The task is to pick, from 12 crystals of three elements, the one whose maximum zone-centre phonon frequency without LO shift is 373 cm⁻¹ within 20 cm⁻¹. We work through the candidates one by one, using PET-OMat-S in UPET.

The table below lists the bulk modulus of each candidate, taken from earlier calculations.

| candidate | structure | bulk modulus (GPa) |
|---|---|---|
| YZn4Al8 | I4/mmm | 73 |
| Pt2SiGe | Pm | 147 |
| Si6Ge7Sn | R3 | 67 |
| ZrHf4N5 | Immm | 251 |
| ZnAl3Co12 | P4/mmm | 173 |
| NbV3O8 | Cmmm | 216 |
| Si14SnPb | P-42m | 76 |
| TaVO4 | Pmmm | 196 |
| GaBN2 | R3m | 227 |
| Ta4MoC5 | R-3m | 318 |
| CuPdP | P-62m | 143 |
| Sc2Ag2Sn | P4/mbm | 78 |

For crystals of three elements, earlier results suggest that a higher bulk modulus usually goes with a higher maximum zone-centre phonon frequency without LO shift. This helps us decide which candidate to try.

To begin, we take TaVO4, which gives 740 cm⁻¹. We are above the target, so we go to Si14SnPb, whose bulk modulus of 76 GPa is lower. This gives 470 cm⁻¹. Too high. The next candidate should have a lower bulk modulus, so we take Si6Ge7Sn, at 67 GPa, and get 391 cm⁻¹. This lies within the tolerance, so the search ends with this crystal.